### Searching crystals of three elements for a target effective hole mass

The task is to find, among 8 crystals of three elements, one with an effective hole mass of 0.45 mₑ, to within 0.09 mₑ. Each candidate needs its own WC calculation in FLEUR. All calculations use geometries relaxed beforehand with HSE06.

The table below lists the band gap of each candidate, taken from earlier calculations.

| candidate | band gap (eV) |
|---|---|
| Rb2PtCl6 (Fm-3m) | 1.976 |
| SrMgO2 (P4/mmm) | 1.871 |
| Ca2GeO4 (I4/mmm) | 3.271 |
| Cs2PtCl6 (Fm-3m) | 2.123 |
| ScAlO3 (R-3c) | 3.992 |
| AuIrS2 (R-3m) | 0.938 |
| MgBeC (half-Heusler) | 0.893 |
| ScInS2 (P6_3/mmc) | 0.416 |

Past results for crystals of three elements guide the search. In these crystals a larger band gap mostly means a larger effective hole mass.

1. The search begins with Rb2PtCl6. The calculation yields an effective hole mass of 2.78 mₑ.
2. That is too high, so the next candidate has a smaller band gap: ScInS2, with 0.416 eV. It gives 0.29 mₑ.
3. Joining the last two results by a straight line, you expect the target at a band gap of about 0.516 eV. You pick MgBeC, at 0.893 eV, and get 0.41 mₑ.

The value is close enough to 0.45 mₑ, so this crystal is the answer.